# Determination of the biaxial strain in the (110) plane required for a given density of Zr3Au (Pm-3n)

We determine the biaxial strain in the (110) plane for which the density of Zr3Au (Pm-3n) comes to 9.453 g/cm³, within 0.020 g/cm³, by a sequence of calculations with PET-OMat-S in UPET. At settings other than -3, -2, -1 and 0 %, no runs could be done.

A first run is made at 0 %. It gives 9.233 g/cm³.

It is known that stretching a crystal usually lowers its density. With the current value too low, the search therefore moves to -2 %, where the result is 9.444 g/cm³.

This lies within the tolerance, and the search ends after two runs.